Finding a crystal with a chosen formation energy among crystals that contain iridium

Using PBEsol in Quantum ESPRESSO, we work through 12 crystals that contain iridium, one at a time, in search of a formation energy of -0.136 eV/atom within 0.020 eV/atom. The table below collects the mean nearest-neighbour distance of every candidate from earlier calculations.

| candidate | mean nearest-neighbour distance (Å) |
|---|---|
| AlIr2Si2 (P-3m1) | 2.4057 |
| Ca4RhIrO8 (C2/m) | 2.0592 |
| TiNiIr2Si4 (Pm) | 2.3339 |
| IrRu5WMo (Amm2) | 2.6655 |
| NiPt2IrSi4 (Pm) | 2.3665 |
| TiIrRu2Si4 (Pm) | 2.4564 |
| RbIrS2 (R-3m) | 2.5601 |
| TiIrSi2 (Pmc2_1) | 2.3918 |
| AlIr7 (Fm-3m) | 2.7027 |
| YIr3B2 (P6/mmm) | 2.3611 |
| Al2CoIr (Heusler) | 2.5265 |
| Al9CuAgIr (P4mm) | 2.7288 |

For crystals that contain iridium, earlier results link a larger mean nearest-neighbour distance to a mostly higher formation energy, and the search relies on this link.

We calculate TiIrSi2 first and obtain -0.594 eV/atom.

The value falls short of the target, so we move to RbIrS2, whose mean nearest-neighbour distance of 2.5601 Å is larger. It gives -0.437 eV/atom.

We continue with IrRu5WMo, whose mean nearest-neighbour distance is larger at 2.6655 Å, because the last result is too low. This yields -0.147 eV/atom.

This crystal is the one the search looks for, so it ends here.